A mean nearest-neighbour distance of 2.384 Å, with a tolerance of 0.020 Å, is to be found among 10 crystals that contain oxygen. Each candidate is calculated separately with PET-OMat-S in UPET.

The following table lists the mean atomic mass of the candidates, which is known beforehand.

| candidate | structure | mean atomic mass (u) |
|---|---|---|
| Ba2TiNbO6 | P4/mmm | 51.14 |
| Zr2GeSnO8 | P-4m2 | 41.81 |
| TaV4RuO12 | Cmmm | 37.65 |
| CuWO4 | P-1 | 51.90 |
| Ba2Cu3As2O2 | I4/mmm | 71.90 |
| HfTiO4 | I4_1/a | 48.39 |
| Zn2SiO4 | spinel | 31.83 |
| MgSnO3 | R32 | 38.20 |
| CaTi4Cu3O12 | Im-3 | 30.71 |
| Mg3B2O6 | Pnnm | 17.32 |

Among crystals that contain oxygen, mean atomic mass and mean nearest-neighbour distance mostly rise together according to earlier results. This trend was used to pick the next candidate.

The first candidate is Ba2TiNbO6, for which a mean nearest-neighbour distance of 2.201 Å is obtained. This is too low, so a crystal with a higher mean atomic mass is taken next: Ba2Cu3As2O2, with a mean atomic mass of 71.90 u. It gives 2.383 Å. With the target of 2.384 Å matched within tolerance, the search ends at this crystal after two runs.